Screening single layers by in-plane Young's modulus

Which of 9 single layers has an in-plane Young's modulus of 69.20 N/m, within 3.00 N/m? You calculate the in-plane Young's modulus for one candidate at a time with PET-OMAD-S in UPET 0.3.1.

For each candidate we already know the mean nearest-neighbour distance from previous calculations, as the table shows.

```
candidate  mean nearest-neighbour distance (Å)
Sn3SeS5                                  2.582
BN                                       1.445
GaN                                      1.839
W2MoTe3S3                                2.508
Ta2SiSe2                                 2.549
AlN                                      1.801
Al2TeSe                                  2.549
In4Te2SeS                                2.651
CaI2                                     3.106
```

The choice follows a trend from earlier results for single layers. Where the mean nearest-neighbour distance is larger, the in-plane Young's modulus is mostly lower.

The search begins with In4Te2SeS. The calculation yields an in-plane Young's modulus of 40.76 N/m. To raise the value, you take W2MoTe3S3, with a smaller mean nearest-neighbour distance (2.508 Å), and obtain 112.31 N/m. From a linear estimate, the target sits at a mean nearest-neighbour distance of about 2.594 Å. Sn3SeS5, with 2.582 Å, is the nearest candidate left and gives 62.30 N/m. Too low, so you choose Ta2SiSe2, whose mean nearest-neighbour distance is smaller at 2.549 Å. The calculation gives 69.09 N/m. The value is close enough to 69.20 N/m, so this crystal is the answer.